At which number of layers does the mean nearest-neighbour distance of SnSe (Pnma) come to 2.721 Å, within 0.002 Å? I tried to answer this with rev-vdW-DF2 calculations in VASP. The settings available to me were limited to 1, 2, 3 and 4 layers.

The first calculation, at 2 layers, comes out at 2.744 Å. The result is too high, and I do not yet know which way to turn. At 3 layers, I get 2.757 Å. That made things worse, so the next run is at 1 layer, on the opposite side. It gives 2.722 Å. Since this is within the tolerance, there was no need for another run.